I wanted the biaxial strain in the (0001) plane at which Y2O3 (P-3m1) has a density of 5.47 g/cm³, to within 0.01 g/cm³. To find it, I ran r2SCAN in the unnamed plane-wave code. The only settings available for runs are 0, +0.8, +1.6 and +2.4 %.

At +0.8 % the result is 5.50 g/cm³. The result so far is too high. Since stretching a crystal usually lowers its density, I moved to +2.4 %, which gives 5.43 g/cm³. A straight line through the last two runs reaches the target at about +1.49 %. The nearest setting available is +1.6 %, which gives 5.47 g/cm³. This meets the target of 5.47 g/cm³ within the tolerance, and I stopped after three runs.